The task: find, among 15 crystals of space group P-6m2 that contain oxygen, one with a density of 6.995 g/cm³, to within 0.100 g/cm³. Each candidate is calculated separately with PBE in the unnamed code. Known in advance: the mean atomic mass of each candidate. Here it is:

```json
[
  {"candidate": "ScGaIn2O6", "mean atomic mass (u)": 44.0},
  {"candidate": "AlGaIn2O6", "mean atomic mass (u)": 42.2},
  {"candidate": "ZnIn2PbO6", "mean atomic mass (u)": 59.8},
  {"candidate": "GaInCu2O4", "mean atomic mass (u)": 47.0},
  {"candidate": "ZnIn2SnO6", "mean atomic mass (u)": 51.0},
  {"candidate": "YGaIn2O6", "mean atomic mass (u)": 48.4},
  {"candidate": "Sc2InCuO4", "mean atomic mass (u)": 41.5},
  {"candidate": "Lu2ScAlO6", "mean atomic mass (u)": 51.8},
  {"candidate": "Al2TlCuO4", "mean atomic mass (u)": 48.2},
  {"candidate": "ScAlIn2O6", "mean atomic mass (u)": 39.8},
  {"candidate": "NaAl2CuO4", "mean atomic mass (u)": 25.6},
  {"candidate": "Li2GaInO4", "mean atomic mass (u)": 32.8},
  {"candidate": "Cu2SeO", "mean atomic mass (u)": 55.5},
  {"candidate": "LuGaIn2O6", "mean atomic mass (u)": 57.0},
  {"candidate": "ScAlBi2O6", "mean atomic mass (u)": 58.6}
]
```

Earlier results for crystals of space group P-6m2 that contain oxygen give a useful rule. A higher mean atomic mass mostly comes with a higher density. So the mean atomic mass guides the choice.

We start with GaInCu2O4. The result is 6.091 g/cm³. This is too low. So the next crystal should have a higher mean atomic mass. We take Cu2SeO, with mean atomic mass 55.5 u. It gives 6.988 g/cm³. So this is the crystal we were looking for.